The goal is a mean nearest-neighbour distance of 2.4142 Å for MoS2 (R3m), with a tolerance of 0.0007 Å. We vary the biaxial strain in the (0001) plane and calculate each case with MACE-MPA-0+D3(BJ) in MACE 0.3.16. Only a fixed set of settings can be run: 0, +0.75, +1.5 and +2.25 %.

The search begins at 0 %, and this run gives 2.4093 Å. Here the result is too low. Since stretching a crystal usually moves its atoms apart, we can tell where to look rather than guess. The next run uses +0.75 %, and it yields 2.4139 Å. We are now within the tolerance, and the search is complete.